# Finding the biaxial strain in the (11-20) plane at which LiSbO3 (R-3) reaches a target density

We look for the biaxial strain in the (11-20) plane that brings the density of LiSbO3 (R-3) to 4.92 g/cm³ (tolerance 0.02 g/cm³), using PBE in CP2K 2026.2. Runs are possible only at -4.5, -3, -1.5 and 0 %.

The first try uses 0 % and yields 4.80 g/cm³. With the value too low, the search turns to -3 %, because stretching a crystal usually lowers its density. The run gives 5.02 g/cm³.

A linear estimate places the target at about -1.6 %. Since -1.5 % is the nearest available setting, the next run uses it and gives 4.91 g/cm³. That is within the tolerance. The search ends after three runs.